Control of minimum direct gap in LiO (P6_3/mmc) by pressure

In this example, runs with PW91 in FLEUR MaX-R8.1 are made at different settings of pressure until the minimum direct gap of LiO (P6_3/mmc) lies within 0.01 eV of 2.30 eV. Structural relaxation preceded the calculations and was done with PBEsol. The setting can take only the values 0, 1.5, 3, 4.5 and 6 GPa, and each run uses one of these.

At 0 GPa, the starting point, the result is 2.25 eV. Since the first run sat at the end of the available range and fell short of the target, the remaining candidates all lie on one side. 1.5 GPa is taken next and yields 2.27 eV. The value moved toward the target without reaching it, so we continue to 3 GPa. The result is 2.29 eV. The result lies within the tolerance of the target value, and the search stops after three runs.

The table that follows summarizes every run above, ordered as performed.

| pressure (GPa) | minimum direct gap (eV) |
|---|---|
| 0 | 2.25 |
| 1.5 | 2.27 |
| 3 | 2.29 |